### Ni3Cu3Sn2 (Pmm2): biaxial strain in the (001) plane needed for a given density

Ni3Cu3Sn2 (Pmm2), density. Want 9.83 g/cm³, within 0.01 g/cm³. Will scan biaxial strain in the (001) plane. LDA calculations in VASP. The available settings are -1.2, 0, +1.2 and +2.4 %. Nothing in between can be run.

Started at 0 %. Result: 9.92 g/cm³.

So far the value is too high. We know that stretching a crystal usually lowers its density. That points to +2.4 %, which gives 9.73 g/cm³.

A line through the last two points hits the target near +1.1 %. Closest option is +1.2 %. Got 9.83 g/cm³.

This meets the target of 9.83 g/cm³. Done after three runs.